Among 12 crystals that contain antimony, I looked for one with a mean nearest-neighbour distance of 2.992 Å to within 0.020 Å, running PBEsol in the unnamed code on one candidate after the other. Here is the mean atomic mass for all candidates, which was known beforehand.

| candidate | mean atomic mass (u) |
|---|---|
| Cs2AuSbBr6 (P4/mmm) | 106.4 |
| SbP3 (Pm) | 53.7 |
| Al4SbAs3 (Amm2) | 56.8 |
| Y3Sb2S (P-3m1) | 90.4 |
| V2Fe2BiSb (P-4m2) | 90.7 |
| NaLuRhSb (P4_222) | 105.7 |
| Ca3Ag3SbAs2 (P-62m) | 79.5 |
| Pb2Sb2Te5 (Cm) | 144.0 |
| La2GaNiSb4 (P-4m2) | 111.7 |
| Zn2CdSb2 (P-3m1) | 97.3 |
| FeRuSb2O6 (R3) | 49.6 |
| MgSiSb2 (I-42d) | 74.0 |

The choice follows a trend seen in earlier results for crystals that contain antimony: those with a higher mean atomic mass mostly have a larger mean nearest-neighbour distance as well.

First up is SbP3. Its mean nearest-neighbour distance comes out at 2.362 Å. To bring the value up, the next candidate has a higher mean atomic mass: La2GaNiSb4 (111.7 u). The result is 2.936 Å. That is too low, so the next pick has a higher mean atomic mass: Pb2Sb2Te5, with 144.0 u. It gives 2.997 Å. After three runs, the target is met by Pb2Sb2Te5 with 2.997 Å.